Suppose we want the transverse speed of sound of PbS (rock salt) to be 1.74 km/s, give or take 0.01 km/s. What share of S replaced by Se is needed? Calculations with PET-OMat-S, using UPET, will tell us. You cannot pick any setting you like, though. A run can be carried out at 0, 25, 50, 75 and 100 % only.

We begin at 100 %, which gives 1.68 km/s. As the first run was made at an end of the range and fell short, there is just one direction left to explore. Trying 50 % gives 1.79 km/s.

The last two runs define a straight line, which crosses the target near 73 %. The closest setting on offer is 75 %. It gives 1.74 km/s. This lies within the tolerance, so the search is finished after three runs.